Which of 12 crystals that contain selenium has a band gap of 1.2 eV, within 0.1 eV? The band gap is calculated with GLLB-SC in GPAW, one candidate at a time. Relaxation of the structures was done separately, with PBE+D3(BJ).

Known values of mean atomic mass for the candidates:

| candidate | mean atomic mass (u) |
|---|---|
| HfSnSe4 (P-3m1) | 102.2 |
| Al2SeS (P-6m2) | 41.2 |
| SiSeS (Ima2) | 46.4 |
| GaInSe2 (P6_3mc) | 85.6 |
| SnSe2 (Ibam) | 92.2 |
| WMo3Se4S4 (Pm) | 76.3 |
| Ga8Se7S (P3m1) | 71.4 |
| Bi4TeSe5 (C2/m) | 135.8 |
| Sn2SeS3 (Pm) | 68.8 |
| Mo2TeSeS2 (Cm) | 77.1 |
| W2Se3S (C2/m) | 106.1 |
| Bi2Sb2Te4SeS (Cm) | 128.3 |

In earlier results for crystals that contain selenium, mean atomic mass and band gap mostly move in opposite directions, a higher mean atomic mass coming with lower values of band gap. The next candidate is chosen accordingly.

The first result, for Al2SeS, is 2.3 eV. This is above the target. A candidate with a higher mean atomic mass should help, and Mo2TeSeS2 has one, at 77.1 u. Its result is 0.9 eV. The last two results, joined by a straight line, suggest a mean atomic mass of about 69.4 u. Among the rest, Sn2SeS3 (68.8 u) is nearest. It gives 1.5 eV. A linear estimate from the last two results points to a mean atomic mass of about 73.0 u. The nearest remaining candidate is Ga8Se7S, at 71.4 u, which gives 1.6 eV. The result for Ga8Se7S moved away from the target, against the rule of thumb, so the mean atomic mass is not all that counts. The search goes on. To bring the result down, the next candidate is WMo3Se4S4, whose mean atomic mass of 76.3 u is higher. It gives 1.2 eV. Being close enough to 1.2 eV, this crystal ends the search.